## Searching crystals that contain hydrogen for a given effective hole mass

We have 9 crystals that contain hydrogen, and we want the one whose effective hole mass comes to 2.9 mₑ, give or take 0.1 mₑ. Each candidate gets its own vdW-DF-cx calculation in SIESTA.

We start from what earlier calculations tell us about the band gap of each candidate:

| candidate | structure | band gap (eV) |
|---|---|---|
| MgH2 | Pbcn | 3.70 |
| Sc2H3Br3 | R32 | 1.84 |
| Li4HI3 | Pm-3m | 3.33 |
| Na3LiH4 | Pm-3m | 3.56 |
| RbH | rock salt | 2.95 |
| H2SeO3 | P1 | 3.77 |
| CaH12Br2O6 | P321 | 4.37 |
| PHF2 | P2_12_12_1 | 2.85 |
| ScInH2F2 | R3m | 0.67 |

For crystals that contain hydrogen, earlier results suggest that a larger band gap mostly goes with a larger effective hole mass. That tells us which candidate to try.

Our first choice is Sc2H3Br3, and we get 0.5 mₑ. As the result falls short of the target, H2SeO3, with a larger band gap of 3.77 eV, is calculated next and gives 2.9 mₑ. This is the one, so we stop the search here.